This workflow looks for the thickness of a film with (10-10) faces that brings the electron affinity of AlAgO2 (P6_3/mmc) to 3.671 eV, with a tolerance of 0.010 eV. The calculations use r2SCAN in the unnamed plane-wave code. Calculations are possible at 5, 7.5, 10 and 12.5 Å. Settings in between these values are not covered.

Starting at 10 Å, the calculation returns 3.852 eV. That is higher than needed. To find out which way to go, a second run is made at 5 Å, with the result 3.665 eV. That is close enough to the target of 3.671 eV, and the search stops after two runs.